Target: a minimum direct gap of 1.277 eV for K2S3 (Cmc2_1), within 0.003 eV. Setting to vary: biaxial strain in the (001) plane. Each value is calculated with WC in SIESTA. Only -3, -1.5, 0, +1.5 and +3 % can be used as settings.

First run: 0 %. Result: 1.262 eV.

The result lies below the target. To see which way to move, we run at +1.5 %. The value there is 1.276 eV.

Close enough. The search stops after two runs.